## Picking one of the crystals that contain germanium by its minimum direct gap

Task: which of 12 crystals that contain germanium has a minimum direct gap of 1.068 eV, within 0.040 eV? We calculate the minimum direct gap with SCAN in GPAW, one candidate at a time. Before these calculations, the structures were relaxed with a different method, rev-vdW-DF2. Below is the mean atomic mass of each candidate. These values are already known.

| candidate | mean atomic mass (u) |
|---|---|
| Sc2Ge2Te5 (P-3m1) | 97.0 |
| Ge4S3O (Pm) | 50.3 |
| GeBiSb3Te7 (P3m1) | 128.3 |
| Ge2Sn2TeSe2S (Pm) | 87.5 |
| GeSnSe2 (P2_1/m) | 87.3 |
| GeS (Pnma) | 52.3 |
| Ge4TeSeS2 (Cm) | 70.2 |
| Ge4TeSe2S (Pm) | 76.0 |
| Ge3SnTeSe3 (Pm) | 87.6 |
| ScGe2SbSe5 (P3m1) | 78.5 |
| Y2Ge2Te5 (P-3m1) | 106.8 |
| GeBi4Te7 (P-3m1) | 150.1 |

This rule holds for crystals that contain germanium in earlier results: if the mean atomic mass is higher, the minimum direct gap is mostly smaller. It guides the search. First we calculate Ge4TeSe2S. Its minimum direct gap is 0.729 eV. The result is too low, so we go to a lower mean atomic mass. The next candidate is Ge4S3O (mean atomic mass 50.3 u). We get 1.505 eV. A linear estimate from the last two results gives a mean atomic mass of about 64.8 u. Among the crystals left, Ge4TeSeS2 is nearest, at 70.2 u. It gives 1.044 eV. This is the crystal we were looking for.